Here we search for one setting. What thickness of a film with (110) faces brings the mean nearest-neighbour distance of PbTe (rock salt) to 2.9806 Å? We accept any result within 0.0040 Å. The runs use the unnamed code with LDA. The available settings are 4.5, 9, 13.5 and 18.1 Å. No values in between can be computed here.

First try: 18.1 Å. This gives 3.0590 Å.
The first run sat at the edge of the available settings. Its result was too high, so every remaining candidate lies on one side. We try 9 Å and get 3.0114 Å.
Right direction, too small a step. We continue to 4.5 Å. There the value is 2.9824 Å.
The result lies within the tolerance. The search is over after three runs.